A target volume per atom among crystals that contain gallium

Which of 14 crystals that contain gallium reaches a volume per atom of 10.26 Å³, within 0.60 Å³, is settled by calculation. With PBEsol in VASP, the candidates are treated one at a time.

The table below gives the mean atomic mass of each candidate, which is known beforehand.

\begin{tabular}{lrr}
\hline
candidate & structure & mean atomic mass (u) \\
\hline
LiGaO2 & Pna2\_1 & 27.17 \\
Rb2GaAuCl6 & Fm-3m & 65.03 \\
Al3GaIn6B2Sb12 & P1 & 96.76 \\
Ga2GeTe4 & R-3m & 103.21 \\
CsGaTc2O6 & P4/mmm & 49.26 \\
Al3GaAsP3 & Amm2 & 39.81 \\
AlGa5PN5 & P3m1 & 39.72 \\
Al3GaIr4 & Im-3m & 114.94 \\
TaNbGa2O8 & Cm & 45.11 \\
NaGaO2 & Pna2\_1 & 31.18 \\
Y2Al2Ga3N7 & R3m & 38.50 \\
HfGaAs2F & P-6m2 & 83.41 \\
Hf2GaAgO6 & P4/mmm & 63.06 \\
Ga2AsP & C2/m & 61.34 \\
\hline
\end{tabular}

Within crystals that contain gallium, earlier results show a higher mean atomic mass mostly paired with a larger volume per atom, and this is what guides the choice here.

1. For Al3GaAsP3, the first candidate, the calculation gives a volume per atom of 20.98 Å³.
2. To bring the value down, we move to a lower mean atomic mass and take LiGaO2, at 27.17 u. The calculation gives 10.79 Å³.

Its result lies within the tolerance of the target, so this is the crystal sought, found after two runs.